We wish to determine the share of Zn replaced by Mg for which ZnCdTe2 (P-4m2) has a lattice parameter a of 4.52 Å, allowing a tolerance of 0.01 Å. Each trial is a calculation with PET-OMAD-S+D3(BJ), carried out in UPET. The admissible settings for a run are 0, 25, 50, 75 and 100 %. No other values can be treated.

A first calculation at 25 % gives a value of 4.41 Å. This is too low. With a single run the direction is not yet known, so a second run is made at 75 %. It gives 4.49 Å.

A straight line through the last two runs reaches the target at about 94 %. The nearest available setting is 100 %, which gives 4.52 Å. This agrees with the target within the tolerance, and the search concludes.

For reference, the table below lists every run described above, in the order in which it was made.

```
share replaced (%)  a (Å)
25                   4.41
75                   4.49
100                  4.52
```